On the biaxial strain in the (001) plane required for a given in-plane stress in Si3Ge3N8 (C2)

Using SevenNet and SevenNet-0, a series of runs was performed on Si3Ge3N8 (C2) to locate the biaxial strain in the (001) plane at which its in-plane stress equals -5.13 GPa within 0.80 GPa. Results can be obtained at -1.6, -0.8, +0.8 and +1.6 %, but not at intermediate or further settings.

The search begins at +1.6 %, where the result is 6.88 GPa. So far the value is too high. It is known that more stretching needs more tensile stress. The search therefore continues with -0.8 %, and the result is -3.72 GPa. Continuing beyond the last setting to -1.6 % gives -7.62 GPa, as the previous step had not gone far enough. The target of -5.13 GPa lies between the results for -1.6 % and -0.8 %, which are neighbouring settings, but neither result falls within the tolerance. The closer of the two is -0.8 %, with -3.72 GPa. Linear interpolation between the two results places the target at about -1.09 %.